### Matching a wanted effective hole mass among crystals of space group Pm

Among 8 crystals of space group Pm, we look for one whose effective hole mass is 0.235 mₑ, give or take 0.020 mₑ, using PW91 in GPAW to calculate one candidate after another. The structures themselves come from an earlier relaxation with r2SCAN.

The following table lists the band gap of the candidates, known from earlier calculations.

| candidate | band gap (eV) |
|---|---|
| Mg2Zn2Cd4Te5Se3 | 0.72 |
| Zn4Cd4Te5Se3 | 0.58 |
| TiSn2Pb3O9 | 1.77 |
| AlGaInBP4 | 0.75 |
| MgZn3Cd4Te5Se3 | 0.68 |
| Ge2Sn6Te2Se5S | 0.79 |
| Mg4Cd4Te5Se3 | 1.10 |
| Mg3ZnCd4Te5Se3 | 0.91 |

The search is guided by earlier results for crystals of space group Pm, in which a larger band gap usually came with a larger effective hole mass.

1. First up is Mg4Cd4Te5Se3, which gives 0.340 mₑ.
2. The result is too high. Aiming lower, we pick a candidate with a smaller band gap, namely Mg3ZnCd4Te5Se3 with 0.91 eV, and obtain 0.293 mₑ.
3. The last two results, taken along a straight line, suggest a band gap of about 0.68 eV. Among the remaining candidates, MgZn3Cd4Te5Se3 with 0.68 eV lies closest. Its result is 0.201 mₑ.
4. The result lies below the target. We move to a crystal with a larger band gap, Mg2Zn2Cd4Te5Se3 (0.72 eV), and get 0.236 mₑ.

This crystal meets the target, and the search stops here.